# Lattice parameter a of BiI (C2/m) as a function of share of I replaced by Br

The question is which share of I replaced by Br gives BiI (C2/m) a lattice parameter a of 14.569 Å, allowing 0.060 Å. It is settled by r2SCAN+D3(BJ) calculations in GPAW. The data cover the settings 0, 25, 50, 75 and 100 % and no others.

A first calculation at 50 % returns 13.934 Å.

Too low, and with only one point the trend is unknown. A run at 75 % gives 13.868 Å.

The last step went the wrong way, so the next run is on the other side, at 25 %. It gives 14.531 Å.

Here the result is close enough to 14.569 Å to fall within the tolerance, which ends the search.

The table below gives every run in the sequence in which it was performed.

```
share replaced (%),a (Å)
50,13.934
75,13.868
25,14.531
```